At what isotropic strain does the volume per atom of TaN (P-6m2) reach 9.97 Å³ within 0.10 Å³? Runs with r2SCAN in the unnamed plane-wave code settle this. Calculations are available only at -2.67, -1.81, 0 and +4.89 %, so the answer must be chosen from these settings.

Starting at 0 % gives 10.77 Å³. The value so far is too high. Since a stretched lattice has more volume per atom, the next run uses -2.67 %, which gives 9.93 Å³. This agrees with the target of 9.97 Å³ within the tolerance, so the search ends after two runs.